### Finding a suitable Debye temperature among crystals of three elements

Using PET-MAD-S 1.6 in UPET 0.3.1, we calculate the Debye temperature of 14 crystals of three elements one at a time until one reaches 295.0 K, within 20.0 K.

Each candidate's mean atomic mass, known beforehand, appears in the table below.

```
candidate	mean atomic mass (u)
In2AsP (C2)	84
Nb6CN2 (P312)	66
Cs2IF (P4/mbm)	103
ZrWS2 (Pmm2)	85
SiGeSn2 (P-4m2)	85
AlB2P3 (I-4m2)	24
MoSiAs (P4/nmm)	66
Sc4Te3Se (C2/m)	80
Sc7InN8 (Cmmm)	34
Mg5TeS4 (I-4m2)	38
Mo2Si3C5 (Imm2)	34
TaNb2P3 (Cm)	77
W3S7O2 (Cmmm)	67
WMoSi4 (Cmme)	65
```

Earlier results give a useful pointer here: among crystals of three elements, those with a higher mean atomic mass tend, in most cases, to have a lower Debye temperature.

The first candidate is AlB2P3, and its Debye temperature comes out as 799.5 K. As the value is too high, the next candidate should have a higher mean atomic mass. For In2AsP, with 84 u, the calculation gives 252.8 K. From a linear estimate based on the last two results, the target should lie at a mean atomic mass near 79 u. The nearest remaining candidate, Sc4Te3Se at 80 u, gives 285.5 K. The search thus ends with this crystal, which matches the target of 295.0 K within the tolerance. In total it took three runs.